This search aims to find the biaxial strain in the (0001) plane at which GaInO3 (R32) attains a band gap of 1.49 eV, to within 0.02 eV, using PBEsol calculations in VASP 6.6.1. Only the settings -2, -1, 0, +1 and +2 % were available for the calculations, and any answer must be drawn from them.

Starting at 0 %, the calculation returns 1.59 eV. Since the value is too high and one point gives no direction, we try +2 % next, which yields 1.34 eV. Following a linear estimate of about +0.8 % from the last two runs, we take the closest available setting, +1 %, which gives 1.48 eV. The result falls within the tolerance, which ends the search after three runs.

The following table summarizes each of the runs described above, listed in the order they were made.

| strain (%) | band gap (eV) |
|---|---|
| 0 | 1.59 |
| 2 | 1.34 |
| 1 | 1.48 |